The question addressed was at what pressure the lattice parameter b of Sc2Cu2SeS3 (C2) would be 5.5513 Å, with a tolerance of 0.0020 Å. It was answered by a series of PET-MAD-S 1.6 calculations in UPET. No settings other than 0, 0.5, 1 and 1.5 GPa could be used for the runs.

The first run, at 0 GPa, gave 5.5630 Å. The current value was too high, and because pressure usually shortens the lattice parameters, the search turned to the side this implied. At 1 GPa the result was 5.5409 Å. A linear estimate from the last two runs placed the target near 0.53 GPa. The run was made at the closest available setting, 0.5 GPa, and gave 5.5510 Å. This met the target of 5.5513 Å within the tolerance, and no further runs were made.

The runs were made in the order shown in the table below.

\begin{tabular}{lr}
\hline
pressure (GPa) & b (Å) \\
\hline
0 & 5.5630 \\
1 & 5.5409 \\
0.5 & 5.5510 \\
\hline
\end{tabular}